# Finding a target reflectance at 589 nm among crystals that contain oxygen

The task is to find, among 8 crystals that contain oxygen, a crystal with a reflectance at 589 nm of 12.3 %, within 0.8 %. We calculate the reflectance at 589 nm for one candidate after another, with TPSS in VASP. Before these calculations, the structures were relaxed with a different method, r2SCAN.

The following table gives the band gap for each candidate, as obtained in earlier calculations.

| candidate | band gap (eV) |
|---|---|
| GeO2 (Pbca) | 2.3 |
| WO2 (Pbca) | 0.0 |
| NbO2 (Pbca) | 0.0 |
| Ta2ZnO6 (P4_2/mnm) | 3.0 |
| In2O3 (R-3c) | 1.3 |
| VInO3 (R3c) | 0.0 |
| TiO2 (Pbca) | 2.4 |
| RuO2 (rutile) | 0.0 |

Among crystals that contain oxygen, a larger band gap has mostly gone together with a lower reflectance at 589 nm in earlier results. This helps us decide which candidate to try next. For VInO3, the first crystal we calculate, the reflectance at 589 nm is 19.1 %. That lies above the target, so we look for a larger band gap. The choice is In2O3, whose band gap is 1.3 eV, and the result is 16.6 %. Since the value is too high, the next candidate should have a larger band gap. We take GeO2, with 2.3 eV, which gives 12.5 %. Since this falls within the tolerance, this crystal is the answer, found after three runs.